### Search among crystals that contain indium for a given minimum direct gap

The 10 candidates are crystals that contain indium, and the aim is a minimum direct gap of 0.94 eV within 0.09 eV. Calculations use PBEsol in VASP 6.6.1, one candidate per run.

Values of formation energy from earlier calculations are given for each candidate in the table below.

| candidate | formation energy (eV/atom) |
|---|---|
| ScAl3In2N6 (P3m1) | -0.928 |
| Ga6InN7 (R3m) | -0.497 |
| InAlSb2 (R3m) | -0.080 |
| RbKLiInCl6 (F-43m) | -1.663 |
| Ga2InP3 (C222_1) | -0.324 |
| Zn2Al3InO8 (R-3m) | -2.405 |
| CsInBrCl (P4mm) | -1.310 |
| NbInO4 (Cmmm) | -2.303 |
| NaInBrCl (P4mm) | -1.165 |
| GaIn4P5 (I-4) | -0.238 |

Earlier results for crystals that contain indium show that those with a higher formation energy mostly have a smaller minimum direct gap. This was used to guide the choice.

A first calculation, for Ga2InP3, gives 1.23 eV. The value lies above the target. A higher formation energy is therefore sought, and InAlSb2, at -0.080 eV/atom, gives 0.40 eV. Linear estimate: a formation energy of about -0.239 eV/atom. Nearest remaining candidate: GaIn4P5, at -0.238 eV/atom. Result: 0.76 eV. Result of the search: no match. The formation energy of the wanted crystal is bounded by the results so far and by the search rule to the range from -0.324 eV/atom to -0.238 eV/atom. The untried candidates include no crystal in this range. The closest value, 0.76 eV, was obtained for GaIn4P5.